Among 10 crystals of four elements, one with a band gap of 6.4 eV within 0.2 eV is sought. Each candidate is calculated separately using GLLB-SC in GPAW. The calculations used crystal structures relaxed with LDA. For all candidates the mean atomic mass is known in advance. The values are:

```
candidate    structure  mean atomic mass (u)
Zn5CdTe3Se3         Cm                 88.25
ZrHf2TiO8          I-4                 52.01
Ba4Zr3HfO12      Im-3m                 59.67
HfTiPb2O6         Pmm2                 73.68
Pb4Te2SeS         C2/m                149.38
BaSrZr2O6        Fm-3m                 50.34
Ba2TiSnO6        Fm-3m                 53.72
Mg4SiGe3N8          P1                 28.45
Zn5CdHg2S8          Pm                 68.56
Ba2ZrTiO6         Amm2                 50.97
```

The choice was guided by earlier results for crystals of four elements, in which a higher mean atomic mass mostly comes with a smaller band gap.

For the first candidate, Ba2TiSnO6, the result is 5.4 eV. The value is under the target. Next is BaSrZr2O6, whose mean atomic mass is lower, at 50.34 u. The result is 6.4 eV. This crystal is therefore the one that was looked for.